Searching crystals that contain aluminium for a wanted effective electron mass

The task was to find a crystal with an effective electron mass of 2.705 mₑ, within 0.100 mₑ, among 12 crystals that contain aluminium. Calculations used mBJ in VASP, one crystal after another. The crystal structures had been relaxed with PBEsol before these calculations.

The table shows the band gap of the candidates, as found in earlier calculations.

```
candidate   structure  band gap (eV)
AlGaInSb3        P3m1           0.51
ScAl3O6            R3           6.51
YScAlN3          I4mm           1.28
AlIn3O6            R3           3.63
AlGaCu2O4        P2/m           1.77
SrZrAl2O6      P4/mmm           2.54
Al2GaInO6       P-3m1           4.68
AlInS3            R3c           2.76
AlN          wurtzite           5.35
AlInS3           R-3c           2.36
Al2Ga2InN5        R3m           1.90
ScAlO3            R32           5.75
```

Earlier results for crystals that contain aluminium showed a pattern. Those with a larger band gap mostly had a larger effective electron mass. This guided the choice. A first calculation on AlGaCu2O4 gave an effective electron mass of 0.650 mₑ. The value fell short, so we moved to a larger band gap. AlN, at 5.35 eV, gave 0.337 mₑ. Against the rule of thumb, AlN took us further from the target. Clearly band gap was not the only factor. The search continued. With the result below the target, I move to ScAl3O6, whose band gap of 6.51 eV is larger. The calculation gives 3.663 mₑ. We drew a straight line through the last two results. It reached the target at a band gap of about 6.18 eV. The closest remaining candidate was ScAlO3 (5.75 eV). It gave 2.671 mₑ. The crystal matched the target. We stopped here.